# Which biaxial strain in the (001) plane gives Cu3Sn (Pmmn) the wanted maximum zone-centre phonon frequency without LO shift

PBEsol calculations in the unnamed code are used to find the biaxial strain in the (001) plane that gives Cu3Sn (Pmmn) a maximum zone-centre phonon frequency without LO shift of 218.09 cm⁻¹. A result within 0.90 cm⁻¹ counts as a match. Calculations can be run at -0.8, 0, +0.8 and +1.6 % and at no other settings.

The search starts at +1.6 %. The result there is 212.35 cm⁻¹.

An extreme setting was tried first. The value it gave was too low. Only one direction is left open. With 0 %, the value is 224.23 cm⁻¹.

A straight line through the last two runs reaches the target at about +0.83 %. The nearest available setting is +0.8 %. It gives 218.07 cm⁻¹.

The search ends here, after three runs. The result is within the tolerance.